The question is at which thickness of a film with (11-20) faces the density of states near the Fermi level of TiO (WC type) reaches 1.086 states/eV per atom, within 0.020 states/eV per atom. Calculations with PBEsol+U in VASP 6.6.1 answer it. The calculations start from structures relaxed earlier with PBEsol. No settings other than 4.2, 5.6, 7 and 8.4 Å were accessible to the calculations.

The search starts at 7 Å, which gives 0.755 states/eV per atom. The value falls short of the target, and the way to go is not yet known. A run at 8.4 Å gives 0.692 states/eV per atom. Since the last step went the wrong way, the search turns to 5.6 Å, which gives 0.831 states/eV per atom. The step moved toward the target without reaching it. Going further, to 4.2 Å, gives 1.084 states/eV per atom. The result meets the target of 1.086 states/eV per atom within the tolerance, so the search stops here.

The runs described above are listed below in the order in which they were made.

| thickness (Å) | DOS within 0.2 eV of the Fermi level (states/eV per atom) |
|---|---|
| 7 | 0.755 |
| 8.4 | 0.692 |
| 5.6 | 0.831 |
| 4.2 | 1.084 |